Calculations with PBE, run in Quantum ESPRESSO 7.5, are used here to find the strain along [001] under uniaxial stress that brings the band gap of AlIn2Cu3O6 (C2/m) to 0.53 eV within 0.01 eV. Here the choice is restricted: a run can be set up at 0, +1.5, +3 and +4.5 %, but nowhere else.

Starting at 0 %, the calculation gives 0.64 eV.

With the first run at a limit of the range and its value too high, the remaining candidates all lie on one side. Trying +1.5 % next gives 0.61 eV.

A linear estimate puts the target at about +5.5 %. With +4.5 % as the closest available setting, the calculation returns 0.54 eV.

That meets the target within the tolerance, so no further runs are needed.

The table that follows gathers every run in this search, from first to last.

| strain (%) | band gap (eV) |
|---|---|
| 0 | 0.64 |
| 1.5 | 0.61 |
| 4.5 | 0.54 |